# Screening films that contain aluminium for a given minimum direct gap

We have 11 films that contain aluminium and want one with a minimum direct gap of 1.24 eV, give or take 0.05 eV. The minimum direct gap is calculated with LDA, using GPAW 26.7.0, for one crystal at a time.

Before starting, it helps to look at what is already known. The mean nearest-neighbour distance of each candidate has been calculated before and is given below.

| candidate | crystal structure | film | mean nearest-neighbour distance (Å) |
|---|---|---|---|
| AlInSbN(11-20) | R3m | 3.8 Å | 2.055 |
| Ga3AlAs4(010) | Cm | 7.9 Å | 2.411 |
| Al2InSb3(11-20) | P3m1 | 8.8 Å | 2.655 |
| AlIn3As4(010) | Cm | 6.3 Å | 2.520 |
| AlGaInAs3(11-20) | P3m1 | 4.1 Å | 2.419 |
| Al2SbAs(11-20) | R3m | 18.7 Å | 2.485 |
| Al4SbAs3(10-10) | – | 14 Å, Sb at the surface | 2.449 |
| Al2GaAsP2(11-20) | P3m1 | 3.9 Å | 2.304 |
| AlP(110) | zinc blende | 3.8 Å | 2.276 |
| GaAlAs2(010) | Cm | 17.9 Å | 2.424 |
| AlIn2As2P(010) | Cm | 4.1 Å | 2.398 |

Among films that contain aluminium, a larger mean nearest-neighbour distance has mostly gone with a smaller minimum direct gap in earlier results. This tells us where to look first.

We start with Al2GaAsP2(11-20). Its minimum direct gap is 2.06 eV.

To bring the result down, we pick a crystal with a larger mean nearest-neighbour distance, namely AlIn3As4(010) at 2.520 Å. The calculation gives 0.59 eV.

Drawing a straight line through the two latest results, we expect the target at a mean nearest-neighbour distance of about 2.424 Å. We take GaAlAs2(010), at 2.424 Å, and obtain 1.32 eV.

A linear estimate from the last two results points to a mean nearest-neighbour distance near 2.435 Å. The closest remaining candidate is Al4SbAs3(10-10) (2.449 Å), which gives 0.77 eV.

After four runs, the search ends without a match. The results so far, together with the rule that guided the search, place the wanted crystal at a mean nearest-neighbour distance between 2.424 Å and 2.449 Å, but none of the untried candidates falls in that range. The closest result was that of GaAlAs2(010), at 1.32 eV.